Adjusting share of Cd replaced by Mg in CdO (rock salt) until the Poisson's ratio matches the target

I am searching for the share of Cd replaced by Mg that brings the Poisson's ratio of CdO (rock salt) to 0.3364, within 0.0080. Each run is a PET-MAD-S 1.6 calculation in UPET. My runs have to be done at one of 0, 25, 50, 75 and 100 %.

The first run, at 25 %, gives 0.3161. Too low. With a single point I cannot tell the direction, so I tried 75 % as well and got 0.2459. A straight line through the last two runs reaches the target at about 11 %. The nearest setting available is 0 %, which gives 0.3350. This is within tolerance, so the search ends after three runs.